The biaxial strain in the (001) plane required for the minimum direct gap of ScSbTe2Se (P2_1/m) to reach 1.461 eV, within a tolerance of 0.010 eV, is located by a series of TASK runs in GPAW 26.7.0. All calculations were carried out on structures previously relaxed with r2SCAN+D3(BJ). Calculations were restricted to -4.5, -3, -1.5 and 0 %.

An initial run at 0 % yields 1.536 eV.
The value from the first run at an extreme setting was found to be too high, which left settings on one side only. −3 % was taken next and gave 1.466 eV.
The target of 1.461 eV is thus met within the tolerance, and no further runs were required.